At which biaxial strain in the (0001) plane does the minimum direct gap of BN (P-6m2) equal 4.05 eV, within 0.02 eV? The question is answered by LDA calculations in FLEUR MaX-R8.1. Before these calculations, the structures had been relaxed with r2SCAN+rVV10. Calculations can be carried out only at the following settings: 0, +1.5, +3 and +4.5 %.

The first run, at 0 %, gives 4.28 eV. At the limit of the range the value obtained was higher than required. The search therefore moves inward to +3 %, for which the calculation gives 4.05 eV. As this is within the tolerance of the target value, no further runs were made. The search required two runs.